Which of 10 crystals of space group Fm-3m has a density of 2.949 g/cm³, within 0.200 g/cm³? We calculate the density for one candidate at a time, with PBE in VASP. For each candidate we already know the mean atomic mass:

| candidate | mean atomic mass (u) |
|---|---|
| HfSiO4 | 45.1 |
| Cs3Pr | 134.9 |
| AsSe3 | 78.0 |
| SnS3 | 53.7 |
| Au | 197.0 |
| Cs2CaPtC6N6 | 41.1 |
| Sb7S | 110.5 |
| LiZn3 | 50.8 |
| La3F | 108.9 |
| MgGaTl2C6N6 | 41.2 |

For crystals of space group Fm-3m, earlier results link mean atomic mass and density. Where the mean atomic mass is higher, the density is mostly higher too. This helps us pick candidates. First we calculate HfSiO4. Its density is 4.979 g/cm³. Too high. We need a lower mean atomic mass, so we take Cs2CaPtC6N6 (41.1 u). It gives 2.803 g/cm³. The result is close enough to 2.949 g/cm³, and the search stops here.